## Identification among crystals of the CsCl type of a crystal with a given Fermi velocity

The question addressed here is which of 11 crystals of the CsCl type reaches a Fermi velocity of 13.035 ×10⁵ m/s, with a tolerance of 0.400 ×10⁵ m/s. It is answered by calculating the Fermi velocity with rVV10 in Quantum ESPRESSO 7.5, candidate by candidate. Earlier calculations provide the mean nearest-neighbour distance for every candidate, as given in the following table.

```
candidate  mean nearest-neighbour distance (Å)
AlRu                                     2.618
ScRu                                     2.792
ZnAu                                     2.780
AlPt                                     2.698
AlRh                                     2.618
ZrAg                                     2.994
ZnCu                                     2.579
LaIn                                     3.436
GaRu                                     2.636
PbSe                                     3.298
ZrCu                                     2.842
```

For crystals of the CsCl type, previous results show a tendency for the Fermi velocity to be lower where the mean nearest-neighbour distance is larger. This is used to guide the search.

The initial calculation, for ZrAg, returns 2.749 ×10⁵ m/s. Too low. The search turns to ZnCu, whose mean nearest-neighbour distance of 2.579 Å is smaller, and finds 12.826 ×10⁵ m/s. The result is within the tolerance, and the search ends with this crystal.